### Finding the share of Se replaced by S at which As2Se3 (single layer) reaches a target band gap

At what share of Se replaced by S does As2Se3 (single layer) reach a band gap of 1.619 eV, within 0.030 eV? Calculations with PBE in GPAW 26.7.0 can answer that, as follows. Before these calculations, the structures had been relaxed with a different method, PBEsol. Runs can be set up at 0, 33.3, 50, 83.3 and 100 %, but not at any setting other than these.

At 33.3 % the result is 1.520 eV. That is too low, and from one run alone it is not clear which way to go, so a second run is made at 83.3 %. It gives 1.839 eV. From a straight line through the two most recent results, the target should be at about 49 %. The run at 50 %, as close as possible to that, gives 1.633 eV. That falls within the tolerance around the target, which ends the search.

Below is a summary of the runs discussed so far, listed in the order they were done.

```json
[
  {"share replaced (%)": 33.3, "band gap (eV)": 1.520},
  {"share replaced (%)": 83.3, "band gap (eV)": 1.839},
  {"share replaced (%)": 50, "band gap (eV)": 1.633}
]
```